To find the biaxial strain in the (001) plane at which the in-plane stress of GaN (zinc blende) comes to -3.00 GPa (within 0.60 GPa), I ran LDA calculations in SIESTA 5.4.2. Settings other than -2.4, -1.2, +1.2 and +2.4 % could not be run, so only those values are covered.

Starting at +2.4 %, the result is 5.74 GPa.

The value so far is too high. Since more stretching needs more tensile stress, the next setting to try is -1.2 %, which gave -3.33 GPa.

Close enough: the result is within tolerance, and two runs were needed in total.